### Looking through crystals that contain cadmium for a given volume per atom

The question is which of 13 crystals that contain cadmium has a volume per atom of 18.434 Å³, within 0.600 Å³. I calculated the volume per atom for one candidate at a time, with MACE-MPA-0+D3(BJ) in MACE 0.3.16.

For all candidates, the mean atomic mass is known beforehand:

| candidate | structure | mean atomic mass (u) |
|---|---|---|
| Cd3TeSe2 | P3m1 | 103.8 |
| CdZnS2 | R3m | 60.5 |
| MgCd2HgS4 | Cm | 72.2 |
| MgZnCd2S4 | P3m1 | 55.3 |
| Cd4Te3Se | Pm | 113.9 |
| CdBiClO2 | P2_1/m | 77.8 |
| TiCdCl2O2 | Pmm2 | 43.9 |
| Zn3Cd2HgSe6 | P3m1 | 91.3 |
| Mg2ZnCd2S5 | Imm2 | 49.9 |
| HgCdTe2 | Pmn2_1 | 142.1 |
| La2CdSnO6 | P2_1/c | 60.5 |
| CdCl2 | Ibam | 61.1 |
| ZnCdSeS | R3m | 72.2 |

Earlier results for crystals that contain cadmium show that those with a higher mean atomic mass mostly have a larger volume per atom. I used that to choose among the candidates.

I started with CdZnS2, which gives 22.247 Å³.

Too high, so I picked TiCdCl2O2, whose mean atomic mass is lower at 43.9 u. Its result is 18.490 Å³.

That matches the target of 18.434 Å³. The search ends with this crystal, after two runs.